Screening of crystals that contain zinc for a given minimum direct gap

Calculations with PBE0@PBE in GPAW 26.7.0 are made for one candidate at a time to find which of 12 crystals that contain zinc has a minimum direct gap of 3.18 eV to within 0.10 eV. Structures used here come from an earlier relaxation with LDA.

For guidance, the mean atomic mass of each candidate is known and tabulated here.

| candidate | mean atomic mass (u) |
|---|---|
| ZnS (zinc blende) | 48.72 |
| ZnCd2Te2Se (Imm2) | 104.06 |
| MgZn2S3 (Cc) | 41.87 |
| ZnCdSn2O6 (R3) | 51.12 |
| Zn6Te3SeS2 (Cm) | 76.51 |
| MgZnO2 (R-3m) | 30.42 |
| ZnGeAs2 (I-42d) | 71.96 |
| ZnO (P4_2/mnm) | 40.69 |
| YZn3As2P (P-6m2) | 66.55 |
| ZnHgS2 (P3m1) | 82.52 |
| ZnCdTeSe (Pmm2) | 96.09 |
| Zn2CdTe3 (P3m1) | 104.33 |

For crystals that contain zinc, earlier results link a higher mean atomic mass to a mostly smaller minimum direct gap. The next candidate is chosen on that basis.

The first candidate is MgZn2S3. Its minimum direct gap comes out as 4.62 eV.

Too high. Moving to a higher mean atomic mass, ZnGeAs2 (71.96 u) is calculated and yields 1.74 eV.

By a linear estimate the target corresponds to a mean atomic mass of about 56.91 u. The nearest remaining candidate, ZnCdSn2O6 (51.12 u), gives 3.90 eV.

The last two results, joined by a straight line, point to a mean atomic mass of roughly 58.07 u. Next: YZn3As2P (66.55 u), result 2.22 eV.

Status after four runs: no crystal found. The results and the search rule place the mean atomic mass of the wanted crystal between 51.12 u and 66.55 u, and no remaining candidate has a mean atomic mass there. Closest so far: ZnCdSn2O6, with 3.90 eV.